This report tracks a search: we vary the biaxial strain in the (001) plane for Al2AsP (P-4m2) until its density reaches 3.079 g/cm³ within 0.005 g/cm³, calculating with GFN1-xTB in tblite 0.8.0. At present the workflow accepts just the settings -1, 0, +1 and +2 %.

At 0 %, the first calculation yields 3.094 g/cm³. The result so far is too high. Since stretching a crystal usually lowers its density, the search moves to +2 %, which gives 3.043 g/cm³. The last two runs define a straight line that meets the target at roughly +0.6 %. We take +1 %, the nearest available setting, and obtain 3.067 g/cm³. The results for the neighbouring settings 0 % and +1 % straddle 3.079 g/cm³, and neither is close enough. The search settles on +1 %, the closer of the two, with 3.067 g/cm³. A linear fit between them reaches the target at about +0.6 %.